A search was undertaken among 9 crystals of space group P4/mmm for a density of 7.60 g/cm³, within 0.20 g/cm³. Candidates are treated individually, with PBEsol in SIESTA. For all candidates the mean atomic mass is available in advance. The values are as follows.

```
candidate,mean atomic mass (u)
NiRu,80
CuAu,130
CuSnPF,58
K2LiFeH6,15
CaTi2PbO6,44
Ta2NbVC4,69
CsHg4As3,145
Sr2LaNbO6,50
Sr2Ti2O5,39
```

Among crystals of space group P4/mmm, earlier results indicate that a higher mean atomic mass mostly goes with a higher density. The selection of candidates is guided accordingly.

1. The search started from CuAu, for which the calculated density is 15.20 g/cm³.
2. Since the value exceeds the target, the next candidate was chosen with a lower mean atomic mass. This is Sr2LaNbO6, at 50 u, and the result was 5.26 g/cm³.
3. A linear estimate from the last two results suggests a mean atomic mass of roughly 69 u. The closest remaining candidate is Ta2NbVC4, with 69 u, whose calculation yielded 10.85 g/cm³.
4. Joining the last two results by a straight line gives a mean atomic mass of about 58 u for the target. Among those left, CuSnPF (58 u) is nearest, and its result was 5.64 g/cm³.

The search now ends without a result. According to the results so far and the rule that directed the search, a mean atomic mass between 58 u and 69 u would be needed. None of the candidates not yet tried has a value in that range. The closest result belongs to CuSnPF, with 5.64 g/cm³.